The goal is an ionisation energy of 5.11 eV, within 0.03 eV. The candidates are 9 films with (11-20) faces that contain germanium. We compute them one by one using HSE06 in VASP 6.6.1. One point on the geometry. The structures come from an earlier relaxation with PBE. We start from what earlier calculations give us. That is the band gap of every candidate, listed below.

```
candidate          crystal structure                     film  band gap (eV)
NaGeN(11-20)                  P6_3mc                    9.3 Å           1.61
Si2GeSn(11-20)                  P3m1          8.2 Å, H-capped           2.03
GeSn4Te4Se(11-20)                R3m                    8.8 Å           1.02
MgGeN2(11-20)                   P3m1                    6.5 Å           2.20
GeTe(11-20)                        –  13 Å, Ge at the surface           1.04
SiGe4Sn(11-20)                  P3m1          8.3 Å, H-capped           1.53
GeSnTeSe(11-20)                  R3m                    6.4 Å           0.95
Ge2PbTe3(11-20)                    –  13 Å, Pb at the surface           0.86
SiGe5(11-20)                    P3m1          6.1 Å, H-capped           1.97
```

Here is a rule of thumb for films with (11-20) faces that contain germanium. When the band gap is larger, the ionisation energy is mostly higher, too. Earlier results support this, and we use it to choose. The first candidate is NaGeN(11-20). Its ionisation energy comes out at 3.56 eV. The result is too low, so the next band gap should be larger. Si2GeSn(11-20) has 2.03 eV. It gives 5.14 eV. That result falls inside the tolerance. The search ends here with this crystal, after two runs.